We seek the biaxial strain in the (001) plane at which VRh2Sn (I4/mmm) has a maximum atomic spin moment of 1.684 μB, within 0.005 μB. The answer comes from r2SCAN calculations in GPAW 26.7.0. We can compute results at -0.5, 0, +0.5 and +1 %, and at no other setting.

First, a run at +0.5 %. It gives 1.696 μB. This is too high. One run does not show which way to go. So a second run is made at 0 %. It gives 1.670 μB. Between the neighbouring settings 0 % and +0.5 %, the result passes the target of 1.684 μB. Neither result is within the tolerance. The closest value is 1.696 μB, from +0.5 %. A straight line between the two points meets the target at about +0.27 %.